Which of 16 crystals of space group P-6m2 has an elastic constant C44 of 171 GPa, to within 8 GPa? To answer this, the elastic constant C44 is calculated for one candidate at a time, with PET-MAD-S 1.6 in UPET 0.3.1.

For each candidate, the volume per atom is already known from previous calculations. These values are collected below.

<table>
<tr><th>candidate</th><th>volume per atom (Å³)</th></tr>
<tr><td>Cs3BrCl2</td><td>44.32</td></tr>
<tr><td>BaLu2Hf</td><td>30.31</td></tr>
<tr><td>ZrTaNb2N4</td><td>10.98</td></tr>
<tr><td>Al3Cd</td><td>17.57</td></tr>
<tr><td>MgZr4GeC2</td><td>17.84</td></tr>
<tr><td>Ta2VN3</td><td>10.12</td></tr>
<tr><td>Pt4GePb</td><td>16.92</td></tr>
<tr><td>TiW2CN2</td><td>10.11</td></tr>
<tr><td>TaNbB2</td><td>14.68</td></tr>
<tr><td>BaAlSi</td><td>27.68</td></tr>
<tr><td>Ta2Nb3P5</td><td>15.87</td></tr>
<tr><td>Y2Nb2SeSN4</td><td>15.29</td></tr>
<tr><td>BaLiBi</td><td>33.85</td></tr>
<tr><td>Na2TlBC2</td><td>15.13</td></tr>
<tr><td>Y2BiP3</td><td>24.22</td></tr>
<tr><td>HfNbC2</td><td>11.89</td></tr>
</table>

For crystals of space group P-6m2, previous results indicate that the elastic constant C44 is mostly lower where the volume per atom is larger. The search makes use of this when choosing the next crystal.

1. The search begins with BaLu2Hf, for which the calculation gives 3 GPa.
2. The result is below the target. We therefore move to a smaller volume per atom and take Ta2VN3 (10.12 Å³), which gives 219 GPa.
3. The last two results, taken on a straight line, point to a volume per atom of about 14.61 Å³. We therefore take TaNbB2, whose volume per atom of 14.68 Å³ is nearest, and obtain 120 GPa.
4. From the last two results, a straight line suggests a volume per atom of about 12.33 Å³. The remaining candidate closest to this is HfNbC2 (11.89 Å³), giving 130 GPa.
5. That is too low, so the next candidate is a crystal with a smaller volume per atom: ZrTaNb2N4, whose volume per atom is 10.98 Å³. It gives 171 GPa.

This is the crystal that was sought, so the search stops after five runs.